Question: which of 13 crystals that contain barium has an elastic constant C13 of 29.71 GPa, within 3.00 GPa? We calculate the elastic constant C13 one candidate at a time, using PBEsol in SIESTA. Earlier calculations cover the formation energy of each candidate. The values are collected in this table.

```
candidate   structure  formation energy (eV/atom)
Ba3SeS2         P-6m2                       -2.24
BaPbP           P-6m2                       -0.60
BaCd2P2         P-3m1                       -0.65
Ba2TiSbS6       P-3m1                       -1.50
BaLiPdH3     P6_3/mmc                       -0.59
Ba2TaAlO6      P4/mmm                       -3.18
RbBa2PCl2       P-6m2                       -1.87
BaNa4S2Cl2     P4/mmm                       -1.57
Ba2SrO3         P-3m1                       -2.84
BaSrF4           R-3m                       -4.12
Ba2ZrHfO6      P4/mmm                       -3.55
BaNa2NCl       P4/mmm                       -0.93
BaHg2P2         P-3m1                       -0.57
```

For crystals that contain barium, earlier results link formation energy and elastic constant C13. As the formation energy rises, the elastic constant C13 usually falls. The choice follows that link.

1. The search begins with Ba2SrO3, which gives 55.05 GPa.
2. Too high. We move to a higher formation energy and try RbBa2PCl2 (-1.87 eV/atom). The result is 14.32 GPa.
3. From a linear estimate, the target sits at a formation energy of about -2.24 eV/atom. Ba3SeS2 (-2.24 eV/atom) is the closest candidate left. We get 28.06 GPa.

This crystal meets the target of 29.71 GPa within the tolerance. We stop here, after three runs.